# Determination of the share of Si replaced by Sn that yields a target mean nearest-neighbour distance in SiGe (zinc blende)

At which share of Si replaced by Sn does the mean nearest-neighbour distance of SiGe (zinc blende) come to 2.4070 Å, within 0.0100 Å? This is determined from r2SCAN calculations carried out in VASP 6.6.1. The set of settings at which runs are possible is limited to 0, 25, 50, 75 and 100 %.

The search begins at 100 %, where the value is 2.6530 Å. The search began at an extreme of the available settings. The value obtained there was too high, which leaves only settings on one side. Of these, 75 % is taken next and gives 2.5226 Å. Linear estimation from the last two results places the target near 53 %. The closest setting available is 50 %, where the value is 2.4852 Å. The change was in the right direction but insufficient, so the next run is made further on, at 0 %. It yields 2.4004 Å. With this result inside the tolerance, the search ends. If the runs are interpolated, exactly 2.4070 Å is reached at roughly 3.9 %.